Working out the uniaxial strain along z needed for a given energy above the undeformed crystal in BP (zinc blende)

What we set out to find was the uniaxial strain along z that brought the energy above the undeformed crystal of BP (zinc blende) to 5.2 meV/atom within 0.6 meV/atom, using r2SCAN calculations in the unnamed plane-wave code. Only the settings +0.5, +1, +1.5, +2, +2.5 and +3 % are admissible for the calculations.

The first run, at +0.5 %, gave 0.3 meV/atom. At this point the value was too low. We knew that the energy rises as the crystal is deformed further, so we moved to +2 %, which gave 5.2 meV/atom. That landed within the tolerance, which ended the search.